# Finding the biaxial strain in the (100) plane at which GaNi5P (P4/mmm) reaches a target in-plane stress

Which biaxial strain in the (100) plane gives GaNi5P (P4/mmm) an in-plane stress of 2.07 GPa, within 0.50 GPa? Runs with PBEsol in the unnamed plane-wave code are carried out until this is settled. The setup permits calculations at -1.6, -0.8, +0.8 and +1.6 %, and no other values can be chosen.

We begin at -1.6 % and obtain -5.63 GPa.

Because the current value is too low and more stretching needs more tensile stress, the setting is moved accordingly. The run at +0.8 % gives 2.40 GPa.

This agrees with the target of 2.07 GPa within the tolerance, which concludes the search after two runs.